The question here is at which biaxial strain in the (001) plane the density of Ga3AsP2 (Cc) reaches 4.530 g/cm³, within 0.010 g/cm³. We answer it with PBE calculations in GPAW 26.7.0. The calculations are restricted to the following settings: -3, -2, -1 and 0 %.

Starting at 0 %, we obtain 4.324 g/cm³.

With the value too low, the choice of the next setting follows from the fact that stretching a crystal usually lowers its density. Accordingly, -2 % is tried next, and it yields 4.460 g/cm³.

Drawing a straight line through the two most recent points gives roughly -3.0 % for the target. The closest setting we can use is -3 %, and it yields 4.530 g/cm³.

That meets the target: at -3 %, the value is 4.530 g/cm³.